**Selection among crystals of space group C2/m by minimum direct gap**

The search covers 14 crystals of space group C2/m. Target: a minimum direct gap of 2.7 eV, tolerance 0.2 eV. Each candidate is calculated separately with r2SCAN in VASP.

For each candidate, mean nearest-neighbour distance is already available from earlier calculations:

| candidate | mean nearest-neighbour distance (Å) |
|---|---|
| Li2AlGaO4 | 1.9714 |
| Na3In2CoO6 | 2.1043 |
| KAg3Se2 | 2.7511 |
| Mg2TiGeO6 | 1.9441 |
| LaTaPb2O6 | 2.1285 |
| HfSn3O8 | 2.0625 |
| Sc2AlIn2N5 | 2.1812 |
| Ge6TeSe5 | 2.6628 |
| Si2GeSnO8 | 1.8192 |
| LaGaAu2O4 | 2.0283 |
| NaAu3S2 | 2.4124 |
| Mg2Sb2O7 | 1.9138 |
| Y4SiO8 | 2.0254 |
| Na2TaO3 | 2.1027 |

Guide for crystals of space group C2/m: a larger mean nearest-neighbour distance mostly means a smaller minimum direct gap, according to earlier results. Candidate 1: Na2TaO3. Result: 1.2 eV. The last value is too low. Moving to a smaller mean nearest-neighbour distance, the next candidate is Si2GeSnO8, with 1.8192 Å. It gives 3.4 eV. A straight line through the last two results places the target at a mean nearest-neighbour distance of about 1.9094 Å. Of the remaining candidates, Mg2Sb2O7 is nearest, at 1.9138 Å, and gives 3.2 eV. The last value is too high. Moving to a larger mean nearest-neighbour distance, the next candidate is LaGaAu2O4, with 2.0283 Å. It gives 1.5 eV. From a straight line through the two latest results, the target corresponds to a mean nearest-neighbour distance of about 1.9475 Å. The next candidate is Mg2TiGeO6, at 1.9441 Å, with a result of 2.8 eV. This crystal meets the target of 2.7 eV within tolerance. The search ends after five runs.